Selecting among crystals of space group Immm by degree of spin polarisation near the Fermi level

The aim is to find, among 11 crystals of space group Immm, one whose degree of spin polarisation near the Fermi level equals 67.1 % within 2.0 %. Candidates are calculated one at a time with PBEsol, using Quantum ESPRESSO 7.5.

The candidates and their known mean atomic mass are as follows.

| candidate | mean atomic mass (u) |
|---|---|
| VW2N3 | 76.77 |
| Ni2Pd | 74.60 |
| NbCr2N3 | 39.82 |
| Mn3Al4 | 38.96 |
| Co2Cu3 | 61.70 |
| Co2Ni5 | 58.76 |
| Sr3Mn2O5 | 45.27 |
| Mn3Ga4 | 63.39 |
| Mn3B4 | 29.72 |
| Fe2Pd | 72.70 |
| Sr3Ni2O5 | 46.02 |

For crystals of space group Immm, earlier results indicate that the degree of spin polarisation near the Fermi level is mostly higher where the mean atomic mass is higher. This trend guides the search.

The first candidate is Sr3Ni2O5, with a calculated degree of spin polarisation near the Fermi level of 55.6 %. This is below the target, so a crystal with a higher mean atomic mass is next: Co2Cu3, with 61.70 u. It gives 68.2 %. With a result matching 67.1 %, this crystal is the one sought, identified after two runs.